Which of 11 crystals of space group I-4m2 reaches an effective hole mass of 0.261 mₑ, within 0.009 mₑ? To answer this, I computed the effective hole mass of one candidate at a time with LDA in CP2K 2026.2.

Earlier calculations provide the band gap for each of the candidates. These values are collected in the table below.

```
candidate    band gap (eV)
Al3AsP2               1.41
AlGa4N5               2.23
AlIn2N3               0.61
AlGa2Sb3              0.50
Zn5TeSe4              0.98
AlGa4P5               1.41
VGaSi2O8              1.30
Al2InP3               1.44
Zn2CdS3               1.48
Al3As2P               1.43
Mg2Zn2CdTe5           1.36
```

I chose candidates using a trend seen in earlier results for crystals of space group I-4m2: those with a larger band gap mostly also have a larger effective hole mass.

I began with Zn2CdS3 and found an effective hole mass of 0.313 mₑ.

The value exceeds the target. I therefore chose a candidate with a smaller band gap, namely Al3As2P (1.43 eV), and obtained 0.273 mₑ.

The result lies above the target, which calls for a smaller band gap. I took Al3AsP2, at 1.41 eV, and its calculation gave 0.306 mₑ.

For Al3AsP2 the value moved away from the target rather than toward it. The band gap therefore does not account for everything, but I kept using it as a guide. Since the result is above the target, the next candidate was Mg2Zn2CdTe5, with a smaller band gap of 1.36 eV. This gave 0.260 mₑ.

With this result inside the tolerance, I identified this crystal as the one sought.